**Searching crystals of space group Cc that contain sulfur for a target longitudinal speed of sound**

The task: find one of 9 crystals of space group Cc that contain sulfur whose longitudinal speed of sound is 3.85 km/s, within 0.10 km/s. We calculate candidates one by one with MACE-MPA-0 in MACE 0.3.16. The table below shows the mean nearest-neighbour distance for each candidate, taken from earlier calculations.

```
candidate	mean nearest-neighbour distance (Å)
CuAgAsS3	2.32
MgAgAsS3	2.38
MnAgAsS3	2.36
Si2CSO	1.79
GaCuHg2Se3S	2.45
ScBS2O	1.71
Ca2MgS3	2.57
SiGeCSO	1.82
ScBSO2	1.62
```

Among crystals of space group Cc that contain sulfur, a larger mean nearest-neighbour distance mostly goes with a lower longitudinal speed of sound, as earlier results show. This guides our next pick.

We start with GaCuHg2Se3S. The result is 3.31 km/s.

We need a higher value, so we move to a smaller mean nearest-neighbour distance. CuAgAsS3 has 2.32 Å and gives 3.80 km/s.

This is the crystal we are looking for, so the search ends.